Which of the crystals that contain sulfur has the band gap I want?

Among 9 crystals that contain sulfur, I looked for a band gap of 0.98 eV to within 0.08 eV, calculating one candidate at a time with PBE+D4 in VASP.

I started from earlier calculations, which provide the volume per atom of every candidate, as listed below.

```
candidate            volume per atom (Å³)
MgS (rock salt)                     17.23
Na2S (antifluorite)                 23.07
BeS (zinc blende)                   14.06
GeS (Pnma)                          20.02
MoS2 (R3m)                          17.37
PbS (P1)                            26.20
CaS (rock salt)                     22.70
ZrS2 (CdI2 type)                    22.32
SnS (Pnma)                          23.78
```

In earlier results for crystals that contain sulfur, a larger volume per atom is mostly paired with a smaller band gap. I used that pattern to decide which candidate to try.

I started with ZrS2, which gives 0.83 eV.

That is too low, so next comes a crystal with a smaller volume per atom: GeS, with 20.02 Å³. It gives 0.97 eV.

That value is what I was looking for, so the search ends with this crystal.